# Exercise: the biaxial strain in the (001) plane that gives Hf4Ni7Ge6 (Im-3m) a chosen volume per atom

Find the biaxial strain in the (001) plane at which Hf4Ni7Ge6 (Im-3m) has a volume per atom of 14.55 Å³, within 0.03 Å³. The runs use SevenNet-0 in SevenNet. The available settings are limited to 0, +1.5, +3 and +4.5 %.

Run 1, at 0 %, gives 14.35 Å³. With the value too low and given that stretching a crystal usually gives it more volume, the search moves to +1.5 %. Result: 14.56 Å³. This lies within the tolerance, so the search ends after two runs. To hit 14.55 Å³ exactly, interpolation between the runs suggests about +1.43 %.